The task is to find, among 11 crystals of space group I-4m2, a crystal whose shear modulus is 26.71 GPa within 2.00 GPa. Each candidate is calculated in turn with PET-OMat-S, using UPET 0.3.1. Earlier calculations have provided the mean nearest-neighbour distance for every candidate. These are collected in the following table.

```
candidate    mean nearest-neighbour distance (Å)
NbAl2Ir                                   2.7493
GeSn3C2                                   2.3174
GaIn2Sb3                                  2.7939
Al2InP2N                                  2.2201
FeCoB2                                    1.9551
Si5C                                      2.1752
NaFeNiAs2                                 2.4940
KLiMnS2                                   2.6461
La2Ga5In5Co                               2.7796
NbAl2Co                                   2.7271
AlIn2P3                                   2.4853
```

Previous results for crystals of space group I-4m2 suggest that a larger mean nearest-neighbour distance generally accompanies a lower shear modulus. The choice of candidate is guided by this. For the first candidate, La2Ga5In5Co, we obtain a shear modulus of 9.66 GPa. Since the value is too low, we choose KLiMnS2, with a smaller mean nearest-neighbour distance of 2.6461 Å, and obtain 10.59 GPa. The result is below the target. The next candidate should have a smaller mean nearest-neighbour distance, and AlIn2P3, at 2.4853 Å, gives 36.14 GPa. Drawing a straight line through the two most recent results, we expect the target near a mean nearest-neighbour distance of 2.5446 Å. The closest remaining candidate is NaFeNiAs2, at 2.4940 Å, which yields 19.75 GPa. After four runs, the position is as follows. The search rule and the values already obtained place the wanted mean nearest-neighbour distance between 2.4853 Å and 2.4940 Å, yet no remaining candidate lies within those limits. The nearest we came was NaFeNiAs2, with 19.75 GPa.